**Lattice parameter a of LiTi2Ag (P4mm) versus share of Ti replaced by Hf: search for a target value**

The aim is to find the share of Ti replaced by Hf at which the lattice parameter a of LiTi2Ag (P4mm) reaches 2.93 Å, within 0.01 Å. Calculations with PBE in the unnamed plane-wave code are used. Results can be obtained for 0, 6.25, 12.5 and 25 %, but not for intermediate or other settings.

Starting at 25 %, the result is 2.96 Å. With the value of the first run too high at the extreme setting, the search can proceed in one direction only. It continues with 6.25 %, giving 2.91 Å.

A straight line through the two latest results meets the target near 13.8 %, so 12.5 % is run next. It gives 2.93 Å. This is within tolerance of the target, 2.93 Å, and the search ends after three runs.